# Finding the pressure that gives AlBN2 (Amm2) a chosen minimum direct gap

For AlBN2 (Amm2) we are looking for the pressure that gives a minimum direct gap of 2.69 eV, with a tolerance of 0.01 eV. The calculations use rVV10 in the unnamed code. The settings we can run are 0, 0.5, 1 and 1.5 GPa, and those are the only ones available to us.

The first run is at 0 GPa, and it gives 2.58 eV. Since the first run sat at one end of the range and its value was already too low, there is only one direction left to go. So we move to 1 GPa, which gives 2.65 eV.

Putting a straight line through the last two results puts the target at roughly 1.57 GPa. The closest setting is 1.5 GPa, and there we get 2.69 eV. This is close enough to 2.69 eV, and we can stop after three runs.